Calculations with PET-OMat-S in UPET 0.3.1, made for one candidate at a time, are to find which of 12 crystals that contain tin has an elastic constant C11 of 208 GPa, within 3 GPa. The table below lists the mean nearest-neighbour distance of each candidate, taken from calculations made earlier.

```
candidate      structure  mean nearest-neighbour distance (Å)
NiAuSn2             P3m1                                 2.64
TiSn3Se4S4           R3m                                 2.57
SnC                 R-3m                                 1.90
Zn2SiSnP4            I-4                                 2.34
GeSn2C             P-4m2                                 2.38
Hf2Sn2PI            P4mm                                 2.87
SiSn2Pb              R3m                                 2.72
MgCuSn      half-Heusler                                 2.70
In3Pd3Sn2            R3m                                 2.82
Sn5Te3Se2           R-3m                                 3.12
LaNi3Sn2          P6/mmm                                 2.71
MgSnTeSe             R3m                                 2.92
```

For crystals that contain tin, previous results indicate that the elastic constant C11 is mostly lower where the mean nearest-neighbour distance is larger. The search uses this to select candidates. The search starts with NiAuSn2, which gives 114 GPa. The value falls short of the target, so the search moves to a smaller mean nearest-neighbour distance, taking SnC (1.90 Å). Its result is 206 GPa. The result agrees with 208 GPa within the tolerance, which identifies this crystal as the one sought.